### Choosing the strain along [010] under uniaxial stress at which MgCd2HgTe4 (Pm) attains a required volume per atom

This section looks for the strain along [010] under uniaxial stress at which the volume per atom of MgCd2HgTe4 (Pm) comes to 33.925 Å³ (to within 0.010 Å³). The calculations use PBEsol in VASP 6.6.1. The choice of settings is limited to -2.25, -1.5, -0.75 and 0 %, and no further values can be calculated.

A first calculation at 0 % yields 34.096 Å³. As things stand the result is too high. We know that stretching a crystal usually gives it more volume, and this points towards -1.5 %. That setting gives 33.931 Å³. This is within the tolerance of the target, and the search is complete.